This entry searches 9 crystals that contain sodium for a band gap of 4.20 eV within 0.09 eV, calculating one candidate at a time by G0W0@LDA in ABINIT. The structures used here had been relaxed beforehand with PBE, not with the method of the calculations themselves. Each candidate's mean atomic mass is given below. These values are known before the search starts.

| candidate | structure | mean atomic mass (u) |
|---|---|---|
| Na2S | antifluorite | 26 |
| Na2O | antifluorite | 21 |
| Na2Te | antifluorite | 58 |
| Cs2Na2TeS | P4mm | 79 |
| NaBiSe2 | P3m1 | 97 |
| NaLiO | P6_3/mmc | 15 |
| Na2O | P6_3/mmc | 21 |
| NaLiS | half-Heusler | 21 |
| NaI | rock salt | 75 |

I choose candidates with the help of earlier results for crystals that contain sodium: in these, the mean atomic mass and the band gap mostly move in opposite directions, so a higher mean atomic mass points to a smaller band gap.

For Na2Te, the first candidate, the result is 3.27 eV. Too low. I therefore pick Na2S, whose mean atomic mass is lower at 26 u, and obtain 4.16 eV. This crystal fits 4.20 eV, and it ends the search after two runs.